The task is to find, among 10 crystals that contain chromium, a crystal with a formation energy of -0.2893 eV/atom, within 0.0700 eV/atom. The formation energy is computed for one candidate after another, using PBEsol in GPAW. For all candidates, the mean atomic mass is known in advance. The values are as follows.

```
candidate          mean atomic mass (u)
Cr3MoO12 (P4mm)                    27.7
CrPb2 (P6_422)                    155.5
Cr2WSi6 (C222)                     50.7
Cr2WB3 (C2/m)                      53.4
TiCr3Al2C2 (P3m1)                  35.2
ZrCrAgS4 (Imma)                    54.2
CrFeRh4Ge2 (R-3m)                  83.1
BaSr2TiCrO8 (R3m)                  41.6
TaCr (Cmmm)                       116.5
NbCrC (P4/nmm)                     52.3
```

Among crystals that contain chromium, a higher mean atomic mass mostly goes with a higher formation energy. This is known from earlier results. It helps us choose the next candidate.

We start with BaSr2TiCrO8. The calculation gives -2.7394 eV/atom. The last result lies below the target. We pick CrPb2, since its mean atomic mass of 155.5 u is higher. Its result is 0.5737 eV/atom. From the last two points, a straight line predicts a mean atomic mass of roughly 125.8 u. The nearest remaining crystal is TaCr, with 116.5 u. It yields 0.1499 eV/atom. We draw a straight line through the last two results. It reaches the target near a mean atomic mass of 76.1 u. The closest candidate left is CrFeRh4Ge2 (83.1 u), which gives -0.2675 eV/atom. The value matches the target within the tolerance. This crystal is the one sought, found after four runs.